Runs with PBE in VASP 6.6.1 were made to find the biaxial strain in the (10-10) plane at which AlInSbP (P3m1) had a density of 4.27 g/cm³, within 0.01 g/cm³. Only the settings -1, 0, +1 and +2 % were available for the runs.

Starting at 0 %, the calculated value was 4.37 g/cm³. The run left the value too high. As stretching a crystal usually lowers its density, the setting was moved to +1 %, and the result was 4.32 g/cm³. Following a straight line through the last two points, the target was expected at about +2.0 %. The next run, at +2 %, gave 4.27 g/cm³. The tolerance was met at this point, and the search ended.

All runs were recorded in the following table in the sequence in which they were made.

\begin{tabular}{lr}
\hline
strain (\%) & density (g/cm³) \\
\hline
0 & 4.37 \\
1 & 4.32 \\
2 & 4.27 \\
\hline
\end{tabular}